This section asks one question. What biaxial strain in the (001) plane gives HfTiTa2Si8 (Pm) a volume per atom of 14.839 Å³, within 0.030 Å³? Runs with PBE in VASP settle it. The available settings are -3.6, -2.4, -1.2 and 0 %. No others can be used.

The first run, at 0 %, gives 15.213 Å³. The current result is too high. Because stretching a crystal usually gives it more volume, the search turned to -1.2 %, which gave 15.032 Å³. By a linear estimate from the last two runs, the target lies near -2.5 %. The closest setting is -2.4 %. Its result is 14.845 Å³. This is within the tolerance, and the search ends.